For TaSi2 (P6_222), we search for the thickness of a film with (0001) faces that gives a density of states near the Fermi level of 0.63 states/eV per atom, with a tolerance of 0.01 states/eV per atom. The calculations use PBE in PySCF. Before running these calculations, we relaxed all structures with PBEsol. The available settings are 6.6, 8.7, 10.9 and 13.1 Å. Nothing in between can be computed.

At 6.6 Å, our first calculation gives 0.84 states/eV per atom. The first run used the setting at one end of the range, and its result was already too high. That leaves only the settings on one side, so the next run uses 10.9 Å, which gives 0.70 states/eV per atom. Still short of the target, though moving the right way. At 13.1 Å, further along, the result is 0.63 states/eV per atom. That is close enough to 0.63 states/eV per atom, and the search ends after three runs.